# Li3Sb (Fm-3m): share of Li replaced by Na for a specified volume per atom

Task: find the share of Li replaced by Na at which the volume per atom of Li3Sb (Fm-3m) reaches 24.0 Å³, within 0.4 Å³. Calculations with r2SCAN in VASP answer this. The available settings are limited to 0, 33.3, 66.7, 83.3 and 100 %. No other values can be run.

The first run, at 33.3 %, gives 19.6 Å³. The value is below target. To find the direction, the next run is at 0 %: 17.5 Å³.

The step moved away from the target, so 66.7 % is tried instead: 24.2 Å³. With this result inside the tolerance, the search ends. It took three runs. By interpolation, the setting for exactly 24.0 Å³ is about 65.2 %.